Picking a crystal by effective hole mass from among crystals of space group I-42m

Which of these 13 crystals of space group I-42m has an effective hole mass of 2.03 mₑ? We accept anything within 0.08 mₑ and check candidates one by one with PBEsol calculations in VASP. From earlier calculations, we already know the band gap of each candidate:

```
candidate   band gap (eV)
MgZn2CdS4             2.0
Ga4AsP3               1.3
ZnIn2Se4              0.8
CaZn3O4               1.5
Ga3InP4               1.3
K2GaInSe4             1.9
Hf3SiO8               4.5
YScAl2O6              3.0
Na2SrGeS4             2.5
Hf3TiO8               3.4
HfSn3O8               1.8
Zn2InAgSe4            0.4
Al2CuAgS4             1.3
```

For crystals of space group I-42m, earlier results suggest that a larger band gap mostly goes with a larger effective hole mass. That tells us which candidate to try. First up is K2GaInSe4, with an effective hole mass of 0.78 mₑ. With the value below the target, Hf3TiO8 is tried next for its larger band gap of 3.4 eV. The result is 1.54 mₑ. A straight line through the two latest results crosses the target at a band gap of about 4.4 eV. So we pick Hf3SiO8, with 4.5 eV, and get 2.06 mₑ. This is the one, so we stop the search here.